Finding the biaxial strain in the (001) plane that gives Zr2TiMoN4 (I-4m2) the right strain normal to the plane

At what biaxial strain in the (001) plane does Zr2TiMoN4 (I-4m2) arrive at a strain normal to the plane of 0.9 %, give or take 0.1 %? The search below answers this with r2SCAN calculations in the unnamed code. Runs are available at -2, -1, +1 and +2 % and at no other settings.

The first run, at −1 %, gives 0.4 %.

So far the result is too low. Physics offers a guide here: a crystal that is stretched in a plane usually gets thinner across it. Following that hint, the next run uses −2 % and yields 0.9 %. The result sits close enough to the target to count as a hit, and the search finishes after two runs.